The question here is at which biaxial strain in the (001) plane the minimum direct gap of CS2 (P4_2/mnm) reaches 4.166 eV, within 0.006 eV. We answer it with HSE06+D3 calculations in VASP 6.6.1. The list of possible settings is short: 0, +0.75, +1.5 and +2.25 %. Nothing outside that list can be run.

At +1.5 %, our first calculation comes out at 4.136 eV. That is too low, and from one run we can't tell which way to go. So we try 0 % as well, which gives 4.058 eV. A straight line through the two most recent points crosses the target at about +2.08 %. Running at the nearest setting, +2.25 %, gives 4.168 eV. This is close enough to 4.166 eV, and we can stop after three runs.